Target: a density of 5.50 g/cm³, within 0.10 g/cm³, among 11 crystals that contain zinc. Each candidate is calculated in turn with PBE in VASP.

The table lists the known mean atomic mass of every candidate.

```
candidate                   mean atomic mass (u)
ZnRhSe3 (cubic perovskite)                 81.04
Zn4C (P-43m)                               54.71
Zn3In4O (P-3m1)                            83.93
Zn3Cu (Im-3m)                              64.92
MgZnTe2 (P-4m2)                            86.22
Zn4SeO3 (P3m1)                             48.56
Mg5ZnO6 (P-3m1)                            23.57
HfZnN (P6_3/mmc)                           85.96
Zn4Te3O (I-43m)                            82.54
MgZnS (Pmmn)                               40.58
CsZn3 (I4/mmm)                             82.26
```

The choice is guided by earlier results for crystals that contain zinc: where the mean atomic mass is higher, the density is mostly higher as well.

We start with Zn3In4O, which gives 6.93 g/cm³. To lower the result, Zn3Cu is chosen for its lower mean atomic mass of 64.92 u. It gives 6.41 g/cm³. Since the value exceeds the target, Zn4C follows, with a lower mean atomic mass (54.71 u) and a result of 6.08 g/cm³. A linear estimate from the last two results gives a mean atomic mass of about 36.77 u. The closest remaining candidate, MgZnS at 40.58 u, yields 3.20 g/cm³. By a straight line through the two latest results, the target lies near a mean atomic mass of 51.86 u. Zn4SeO3, at 48.56 u, is nearest and gives 5.45 g/cm³. The result meets the target of 5.50 g/cm³ within tolerance, and the search ends with this crystal after five runs.